It is to be determined at which pressure a minimum direct gap of 2.249 eV ± 0.005 eV is obtained for BaLa2TiO6 (R32). PBE calculations are run in the unnamed code for this. Runs can be performed at the following settings only: 0, 2, 4 and 8 GPa.

First, 0 GPa is tried. This gives 2.325 eV. Too high a value was returned by the first run, made at an extreme setting. This left settings on a single side, of which 4 GPa was taken next. It gave 2.250 eV. This result is accepted, as it falls within the tolerance of the target. The search required two runs.